### Searching over biaxial strain in the (10-10) plane for a target mean nearest-neighbour distance in TaVCN (P3m1)

The aim here is to find the biaxial strain in the (10-10) plane that gives TaVCN (P3m1) a mean nearest-neighbour distance of 2.1613 Å, within 0.0004 Å. I ran the calculations with PBE in SIESTA. The available settings are 0, +1.5, +3 and +4.5 %. No runs are possible between or beyond these values.

I began with a run at +4.5 % and got 2.1630 Å. At this point the result was too high. It is known that stretching a crystal usually moves its atoms apart, and that told me which side to search on. The next setting was +3 %, with a result of 2.1611 Å.

Since this lies within the tolerance, no further runs were needed. The search took two runs in total. Exactly 2.1613 Å would be reached at about +3.16 %, by interpolation between the runs.